**Finding the share of Cd replaced by Hg that gives CdO (rock salt) the wanted mean nearest-neighbour distance**

Using SIESTA with LDA, I searched for the share of Cd replaced by Hg at which the mean nearest-neighbour distance of CdO (rock salt) comes to 2.3898 Å, within 0.0030 Å. For this check, the available settings are 0, 25, 50, 75 and 100 %, so the answer has to come from one of those.

Run 1 at 75 % comes out at 2.3741 Å. Below target. To see which way to go, the next run is at 100 %, with 2.3901 Å. That is within the tolerance, so the search stops here. For exactly 2.3898 Å, interpolation between the runs gives roughly 99.5 %.